# Searching crystals of space group P3m1 for a target elastic constant C11

The task is to find, among 15 crystals of space group P3m1, one with an elastic constant C11 of 25 GPa, to within 5 GPa. Each candidate is calculated separately with PET-MAD-S 1.6 in UPET 0.3.1. The table below lists the volume per atom of each candidate, taken from earlier calculations.

| candidate | volume per atom (Å³) |
|---|---|
| ZrSi5Ge3C3 | 14.7 |
| Al2SbP | 24.8 |
| MgCdHgSe3 | 28.3 |
| AlGa4InAs6 | 23.8 |
| Al2GaSb3 | 29.3 |
| Cd2SeS | 27.0 |
| MgCu3Se2S2 | 19.9 |
| CsTiTlBr6 | 33.6 |
| La2InAu2Ge | 25.2 |
| Mg2SeS | 24.5 |
| TaSi5C6 | 11.0 |
| Zn3CdSe4 | 24.2 |
| Cd2SiGeN4 | 12.8 |
| MgZn2AsP | 18.2 |
| MgCdHgTe3 | 34.8 |

Earlier data on crystals of space group P3m1 show a tendency that helps here. Those with a larger volume per atom mostly have a lower elastic constant C11, and the next candidate is chosen accordingly. For Cd2SeS, the first candidate, the calculated elastic constant C11 is 76 GPa. Because this is too high, we try MgCdHgSe3, which has a larger volume per atom (28.3 Å³), and obtain 73 GPa. That is too high, so the next candidate has a larger volume per atom: CsTiTlBr6, with 33.6 Å³. It gives 28 GPa. The search ends with this crystal, after three runs.